Our target is a minimum direct gap of 1.766 eV for W4Se5S3 (P3m1), within 0.030 eV. We vary the biaxial strain in the (0001) plane and calculate each setting with HSE06@PBE in GPAW. A relaxation with r2SCAN+D3(BJ) provides the crystal structures for these calculations. We restrict the search to -2, -1, 0, +1 and +2 %, since the setup allows runs at these settings only.

Our first run uses 0 % and returns 1.411 eV.

This is too low, and one run does not show which way to go, so we make a second run at -1 %. It gives 1.573 eV.

A straight line through the last two runs reaches the target at about -2.2 %. The nearest available setting is -2 %, and it gives 1.749 eV.

This lies within the tolerance, and the search closes after three runs.